**Screening crystals of space group P-3m1 for a target volume per atom**

Among 9 crystals of space group P-3m1, one with a volume per atom of 15.7 Å³ within 0.2 Å³ is sought. r2SCAN calculations in the unnamed plane-wave code, one candidate at a time.

Known mean atomic mass of each candidate:

| candidate | mean atomic mass (u) |
|---|---|
| In2Au2Pd | 146.00 |
| TiAl | 37.42 |
| ZrNb2C3 | 52.18 |
| Ga2Ni | 66.05 |
| Zr4Al2CN | 55.61 |
| HfCdCu2O4 | 60.25 |
| Li2MnN2 | 19.37 |
| Ba3Zr2HfO9 | 61.13 |
| TiMoC2 | 41.96 |

For crystals of space group P-3m1, earlier results link a higher mean atomic mass mostly to a larger volume per atom. The choice of candidates follows this.

The first candidate, Zr4Al2CN, gives 16.9 Å³. Above the target, so a lower mean atomic mass is tried next. TiMoC2, at 41.96 u, gives 10.7 Å³. The last two results, joined linearly, point to a mean atomic mass of about 52.97 u. Of those left, ZrNb2C3 is closest (52.18 u). Result 11.8 Å³. Search ended without a match after three runs. The results so far and the search rule place the wanted mean atomic mass between 52.18 u and 55.61 u, but no untried candidate falls in that range. Closest result: Zr4Al2CN, with 16.9 Å³.